Aim: find the strain along [001] under uniaxial stress at which CoPt3 (Cu3Au type) has a uniaxial stress of −1.209 GPa, within 0.200 GPa. Calculations with PBEsol in GPAW. The calculations can be done at -1, -0.5, +0.5 and +1 % and at no other settings.

Run 1, at +0.5 %, gives 1.110 GPa. Current value: too high. Since more stretching needs more tensile stress, the next setting is −1 %. Result: −2.169 GPa. A linear estimate gives about −0.56 %. Run at −0.5 %, nearest possible: −1.095 GPa. That meets the target −1.209 GPa within tolerance. Search stopped after three runs.